The target is an electron affinity of 3.23 eV, within 0.09 eV. There are 9 films with (110) faces to choose from. Each is calculated in turn with SCAN in VASP 6.6.1. Relaxation of the structures was done earlier, with PBEsol.

The table below shows the band gap for each candidate. The values come from earlier calculations.

<table>
<tr><th>candidate</th><th>crystal structure</th><th>film</th><th>band gap (eV)</th></tr>
<tr><td>SnSe(110)</td><td>rock salt</td><td>8.4 Å</td><td>0.86</td></tr>
<tr><td>AlSb(110)</td><td>zinc blende</td><td>17.4 Å</td><td>0.78</td></tr>
<tr><td>ScAlN2(110)</td><td>P4/mmm</td><td>8.6 Å</td><td>1.81</td></tr>
<tr><td>BAs(110)</td><td>zinc blende</td><td>21.9 Å</td><td>0.51</td></tr>
<tr><td>Na2ZnGeO4(110)</td><td>C222_1</td><td>10.9 Å</td><td>3.18</td></tr>
<tr><td>In5Sb2As3(110)</td><td>–</td><td>11 Å, Sb at the surface</td><td>0.55</td></tr>
<tr><td>Ga2Cu2Te3Se(110)</td><td>–</td><td>8 Å, Se at the surface</td><td>1.05</td></tr>
<tr><td>ScInN2(110)</td><td>P4/mmm</td><td>11.4 Å</td><td>0.34</td></tr>
<tr><td>BaSrS2(110)</td><td>–</td><td>8 Å, Ba at the surface</td><td>2.57</td></tr>
</table>

For films with (110) faces, earlier results link the band gap and the electron affinity. A larger band gap mostly means a smaller electron affinity. The choice of candidates follows this rule. For In5Sb2As3(110), the first candidate, the calculated electron affinity is 4.03 eV. This is too high, so the next candidate has a larger band gap: Ga2Cu2Te3Se(110), with 1.05 eV. It gives 3.98 eV. Too high. A crystal with a larger band gap is next. ScAlN2(110) has 1.81 eV and gives 1.96 eV. This search closes without a result. The target is 3.23 eV. The results so far place the wanted band gap between 1.05 eV and 1.81 eV. No untried candidate has a value there. The best result was 3.98 eV, for Ga2Cu2Te3Se(110).